The pressure at which Cu2AgSn (R3m) has a density of 9.312 g/cm³ (tolerance 0.030 g/cm³) is determined from a series of PET-MAD-S 1.6 calculations with UPET. Calculations are available only at 0, 2, 4 and 8 GPa.

At 4 GPa, the calculation yields 9.654 g/cm³.

It is known that pressure raises the density. As the value so far is too high, the search continued with 0 GPa. The result was 9.315 g/cm³. This satisfies the tolerance for the target value 9.312 g/cm³, and the search ends after two runs.